# Which of the crystals that contain lead has the wanted minimum direct gap

Which of 10 crystals that contain lead has a minimum direct gap of 0.617 eV, within 0.100 eV? We calculate the minimum direct gap one candidate at a time with HSE06 in the unnamed plane-wave code. The structures come from a prior relaxation with PBEsol.

For each candidate, the mean atomic mass is already known:

```
candidate       structure  mean atomic mass (u)
BaSn2PbO6          P4/mmm                  67.8
ZrSn2Pb3O9           P4mm                  72.9
Ba2TiPbO6            Amm2                  62.6
CdPbSeS               R3m                 107.7
PbS             rock salt                 119.6
SrTi2PbO6            Amm2                  48.7
Ba3SrZr2Pb2O12       I4mm                  64.4
BaTi2PbO6          P4/mmm                  53.6
SnPb3Te2Se2           R3m                 144.2
CsRbPb2I6          Pmn2_1                 139.4
```

We let earlier results guide the choice: for crystals that contain lead, the minimum direct gap is mostly smaller where the mean atomic mass is higher.

Ba2TiPbO6 comes first. Its minimum direct gap is 2.534 eV. We need a higher mean atomic mass and take PbS, with 119.6 u. It returns 0.702 eV. The result satisfies the target 0.617 eV, so the search ends here. It takes two runs.